### Finding the biaxial strain in the (001) plane that gives Si4GeSn3 (Cmm2) the wanted volume per atom

The target is a volume per atom of 25.33 Å³ for Si4GeSn3 (Cmm2), within 0.05 Å³, and the setting to be found is the biaxial strain in the (001) plane. All runs use r2SCAN in VASP. Runs are possible at -0.8, 0, +0.8 and +1.6 % and at no other setting.

We start at 0 %, which gives 25.49 Å³. With the result too high, the choice of the next setting follows from the fact that stretching a crystal usually gives it more volume. Running -0.8 % gives 25.24 Å³. No available setting meets the tolerance. The target of 25.33 Å³ lies between the results for the neighbouring settings -0.8 % and 0 %, but neither result is close enough. The nearer one is -0.8 %, at 25.24 Å³. A straight line between the two results reaches 25.33 Å³ at about -0.51 %.